For Sn4Se3S5 (Cm), we look for the biaxial strain in the (100) plane that brings the density to 5.201 g/cm³, to within 0.010 g/cm³, using PET-OMAD-S calculations in UPET. The available settings are limited to -4.5, -3, -1.5 and 0 %.

First up is -4.5 %, giving 5.303 g/cm³. The value so far is too high. Since stretching a crystal usually lowers its density, the next run uses -3 %, which gives 5.200 g/cm³.

With 5.200 g/cm³ at -3 %, the target of 5.201 g/cm³ is met, after two runs. To hit 5.201 g/cm³ exactly, interpolation between the runs suggests about -3.01 %.